Below, 9 single layers are examined one at a time until one has an ionisation energy within 0.100 eV of 6.929 eV. Each ionisation energy is calculated with SCAN in VASP. The crystal structures were relaxed beforehand with a different method, PBE.

Earlier calculations give the band gap for every candidate, as shown in the following table.

| candidate | band gap (eV) |
|---|---|
| AsN | 2.136 |
| BiCl3 | 3.608 |
| GeTe | 0.893 |
| BiI3 | 2.768 |
| MgZnCl4 | 5.139 |
| Sb2TeSe2 | 0.867 |
| CdSiCl6 | 4.303 |
| BiBr3 | 3.227 |
| Ge4TeSe3 | 1.099 |

In earlier results for single layers, the ionisation energy was mostly higher when the band gap was larger. The next candidate is chosen with this in mind. We start with AsN. Its ionisation energy is 5.321 eV. Too low. Moving to a larger band gap, the search takes BiCl3, at 3.608 eV, which returns 8.158 eV. The last two results, joined by a straight line, suggest a band gap of about 2.970 eV. Among those left, BiI3 (2.768 eV) is closest. The result is 6.863 eV. The search therefore ends with this crystal.